Which of 10 crystals that contain calcium reaches a band gap of 9.6 eV, within 0.2 eV? To answer this, the band gap is computed with HSE06 in VASP 6.6.1 for one candidate at a time. These calculations start from structures relaxed in a preceding step with PBEsol.

Already known for every candidate, the mean atomic mass is given in the following table.

```json
[
  {"candidate": "CaCu2GeTe4", "structure": "Ama2", "mean atomic mass (u)": 94},
  {"candidate": "CaF2", "structure": "fluorite", "mean atomic mass (u)": 26},
  {"candidate": "CaV2O6", "structure": "C2/m", "mean atomic mass (u)": 26},
  {"candidate": "CaZrTiPbO6", "structure": "Aem2", "mean atomic mass (u)": 48},
  {"candidate": "CaZrHg2S4", "structure": "Pc", "mean atomic mass (u)": 83},
  {"candidate": "SrCaTi2O6", "structure": "P4mm", "mean atomic mass (u)": 32},
  {"candidate": "CaSc2TiO6", "structure": "Imm2", "mean atomic mass (u)": 27},
  {"candidate": "BaCa2As2", "structure": "Cmc2_1", "mean atomic mass (u)": 73},
  {"candidate": "CaGe2", "structure": "R-3m", "mean atomic mass (u)": 62},
  {"candidate": "Sr2CaPbO", "structure": "P4/mmm", "mean atomic mass (u)": 88}
]
```

The choice is guided by earlier results for crystals that contain calcium, where the band gap is mostly smaller when the mean atomic mass is higher. Starting the search, BaCa2As2 is calculated first and gives 1.3 eV. This is too low, so the next candidate should have a lower mean atomic mass. The choice is CaF2, whose mean atomic mass is 26 u, and it gives 9.5 eV. The result matches the target of 9.6 eV within the tolerance, so the search stops with this crystal.